Picking one of the crystals of space group P2/m by its minimum direct gap

Among 12 crystals of space group P2/m, which one comes to a minimum direct gap of 0.8 eV, within 0.1 eV? To find out, HSE06@PBE calculations are run in GPAW, one crystal at a time. Before these calculations, the structures had been relaxed with PBE. The mean atomic mass of each candidate is already known and is listed below.

| candidate | mean atomic mass (u) |
|---|---|
| ZrSi3O8 | 25.29 |
| HfSn3O8 | 55.22 |
| HfZn4SnO8 | 49.05 |
| Li6BrF5 | 18.04 |
| HfCd4SnO8 | 62.49 |
| GeSn3O8 | 46.40 |
| NaLiIr2O4 | 59.80 |
| ZrSi2GeO8 | 29.00 |
| Pb6Te2SeS3 | 139.46 |
| Si3GeO8 | 23.74 |
| HfSi2GeO8 | 36.27 |
| ZnCdPb6Se8 | 128.30 |

Earlier results for crystals of space group P2/m show that those with a higher mean atomic mass mostly have a smaller minimum direct gap. This guides the choice of the next candidate.

1. The first candidate is Pb6Te2SeS3, with a minimum direct gap of 0.6 eV.
2. That is below the target, so the next candidate has a lower mean atomic mass: ZnCdPb6Se8, at 128.30 u. It gives 0.8 eV.

This crystal is the one that was looked for, so the search stops here.